The task is to find, among 12 crystals of space group Pm that contain silicon, one whose mean nearest-neighbour distance equals 2.5016 Å to within 0.0080 Å. Candidates are calculated one after another with r2SCAN, using VASP. The table below gives the known mean atomic mass of every candidate.

| candidate | mean atomic mass (u) |
|---|---|
| NiPtIr2Si4 | 94 |
| Co4SiGe3 | 60 |
| TaNi3Si3Ge | 64 |
| Hf2V2Si3Ge | 77 |
| Si3Ge12Sn | 67 |
| TiTaSi2 | 71 |
| PdPt3Si3Ge | 106 |
| Hf2TiIrSi4 | 89 |
| Ti2Co3PtSi2 | 65 |
| Ni2PdPtSi2Ge2 | 78 |
| Si3C3N8 | 17 |
| Co3NiSi2 | 49 |

For crystals of space group Pm that contain silicon, earlier work suggests a general tendency: where the mean atomic mass is higher, the mean nearest-neighbour distance is mostly larger as well. The search makes use of this.

The first calculation, for Ni2PdPtSi2Ge2, yields 2.3559 Å. Since the value is too low, the next candidate should have a higher mean atomic mass. Hf2TiIrSi4, with 89 u, gives 2.5055 Å. With this value close to 2.5016 Å, the search has found its crystal after two runs.